The target is a mean nearest-neighbour distance of 2.4628 Å for Ga4TeSe2S (R3m), with a tolerance of 0.0010 Å. We vary the biaxial strain in the (0001) plane and calculate each setting with CHGNet 0.3.0+D3(BJ) in the chgnet package. Keep in mind that calculations can be run only at -2.4, -1.2, 0, +1.2 and +2.4 %, so the answer has to be one of these settings.

The first run, at 0 %, gives 2.4514 Å. The result so far is too low, and stretching a crystal usually moves its atoms apart. On that basis the search continues with +2.4 %, which returns 2.4624 Å. The result lies within the tolerance, which completes the search after two runs.